Candidates are drawn from 9 sheets that contain oxygen, and for each in turn the electron affinity is calculated with PBE in VASP. The aim is a value of 2.2 eV, within 0.1 eV.

The following table gives, for each candidate, the band gap as found in earlier calculations.

| candidate | band gap (eV) |
|---|---|
| CdAsO3 | 0.944 |
| CrIO | 0.231 |
| V2Sn3O8 | 2.183 |
| CuAuO4F2 | 1.102 |
| CdH2O2 | 2.272 |
| AlHSO | 3.618 |
| LaBiSeSO | 0.917 |
| WO2 | 1.371 |
| WMoO4 | 1.093 |

In earlier results for sheets that contain oxygen, those with a larger band gap have mostly shown a smaller electron affinity. The search makes use of this. Starting with WMoO4, one obtains 5.4 eV. With the result above the target, AlHSO follows, having a band gap of 3.618 eV, which is larger. Its result is 2.1 eV. This crystal meets the target within the tolerance and is the one sought, found after two runs.